Calculations with r2SCAN+D4 in the unnamed plane-wave code are made for one candidate after another, to find which of 13 films with (110) faces has a surface energy of 1.11 J/m² within 0.08 J/m².

The table below lists the mean nearest-neighbour distance for each candidate, taken from earlier calculations.

```
candidate	crystal structure	film	mean nearest-neighbour distance (Å)
ZnTe(110)	zinc blende	10.9 Å	2.5997
Mg3ZnO4(110)	P4/mmm	8.5 Å	2.0915
CdTe(110)	zinc blende	11.7 Å	2.7910
Cd2SeS(110)	I-42d	8.4 Å	2.5168
BP(110)	zinc blende	6.4 Å	1.9084
Ag2O3(110)	Fdd2	16.2 Å	1.9808
MgO(110)	rock salt	10.5 Å	2.0420
ThSiO4(110)	I4_1/amd	10.1 Å	1.7520
AgGaS2(110)	I-42d	10.0 Å	2.3027
BeTe(110)	zinc blende	9.9 Å	2.3994
ZnCdO2(110)	P4/mmm	9.0 Å	2.1598
Cu2SiS3(110)	Cmc2_1	10.9 Å	2.1454
MgZnO2(110)	P4/mmm	17.0 Å	2.1078
```

Among films with (110) faces, a larger mean nearest-neighbour distance has in earlier results mostly gone with a lower surface energy. The search makes use of this.

1. First, Cu2SiS3(110) is calculated, giving 0.60 J/m².
2. This is too low, so a crystal with a smaller mean nearest-neighbour distance is taken next: BP(110), whose mean nearest-neighbour distance is 1.9084 Å. It gives 2.30 J/m².
3. A linear estimate places the target at a mean nearest-neighbour distance of about 2.0743 Å. Among the remaining candidates, Mg3ZnO4(110) is nearest with 2.0915 Å, and its result is 1.15 J/m².

This crystal is the one sought, and the search ends here.